The aim was to find, among 13 crystals of space group Fm-3m, a crystal whose density equals 4.08 g/cm³ to within 0.20 g/cm³. Each candidate was calculated in turn using PET-OMat-S in UPET. For each candidate the mean atomic mass is already available, and the values are listed below.

```
candidate,mean atomic mass (u)
Cs2NaBiCl6,71
ScPb2SbO6,68
Ga7Mo,73
Rb2KScF6,37
SrRu2SnO6,50
Ba2MgWO6,58
Ni3Si,51
K2SiF6,24
Ca2NiMoO6,33
K3ScF6,28
Ca6SbAsN2,47
Sr2MnBiO6,54
Cs2TlFeF6,64
```

Earlier data for crystals of space group Fm-3m suggest that the mean atomic mass and the density vary together: where the mean atomic mass is higher, the density is mostly higher as well. The choice of candidates followed this pattern.

The search started with Ba2MgWO6, yielding 6.90 g/cm³. Since the value was too high, Ca2NiMoO6 was calculated next, its mean atomic mass of 33 u being lower. The result was 4.59 g/cm³. A straight line through the last two results places the target at a mean atomic mass of about 27 u. Of the remaining candidates, K3ScF6 (28 u) comes closest, and it gave 2.44 g/cm³. On the basis of the results obtained so far and the rule that guided the search, the sought crystal should have a mean atomic mass between 28 u and 33 u. None of the untried candidates falls within this range. The closest value found was that of Ca2NiMoO6, at 4.59 g/cm³.